The task is to find the strain along [001] under uniaxial stress at which Si (diamond) has a volume per atom of 20.64 Å³, to within 0.02 Å³, using calculations with PBE in SIESTA. The set of possible settings is fixed: runs can be made at -1.6, -0.8, 0, +0.8 and +1.6 %, but not at any other value.

A first run at 0 % gives a value of 20.71 Å³. Since the value is too high and stretching a crystal usually gives it more volume, there is no need to test settings on the other side. The next run, at -1.6 %, produces 20.56 Å³. Fitting a straight line through the last two runs, we expect the target at about -0.75 %, so the next run is at -0.8 %, the nearest possible setting. It gives 20.63 Å³. This lies within the tolerance of the target, so the search ends here.